For ZrZn4Sb2As2 (P4/mmm), the biaxial strain in the (001) plane is sought at which the volume per atom comes to 20.9 Å³, with a tolerance of 0.1 Å³. The runs are PET-OMAD-S calculations performed in UPET. The available runs are restricted to -3, -1.5, 0, +1.5 and +3 %, and no intermediate settings can be computed.

A first calculation at 0 % gives 21.7 Å³. The current value is too high. It is known that stretching a crystal usually gives it more volume. The search therefore moves to -1.5 %, which yields 21.3 Å³. The straight line through the two most recent results meets the target at roughly -3.0 %. At -3 %, the nearest setting that can be used, the calculation gives 21.0 Å³. The target, 20.9 Å³, is thus reached within the tolerance after three runs.